## Search over strain along [0001] under uniaxial stress for a set band gap of GeC (R-3m)

Target: a band gap of 0.691 eV for GeC (R-3m), within 0.010 eV. To get there, the strain along [0001] under uniaxial stress is changed and each run is calculated in VASP 6.6.1 with RPBE. The available settings are -1.2, 0, +1.2 and +2.4 %, and no others can be run.

At 0 % the result is 0.602 eV. The value is below the target. To learn the direction, -1.2 % is tried next and gives 0.690 eV. Target reached, and the search ends after two runs.